Let's find, for Co2P (Pnma), the share of P replaced by As at which the volume per atom is 11.401 Å³, allowing 0.060 Å³ either way. The calculations are done with PBEsol in VASP. The runs available to us cover 0, 25, 75 and 100 %, and nothing in between.

First we try 75 %, which gives 11.133 Å³. Too low, then. With a single point there's no telling which direction helps, so we try 100 % and get 11.361 Å³. That is within the tolerance, so we stop.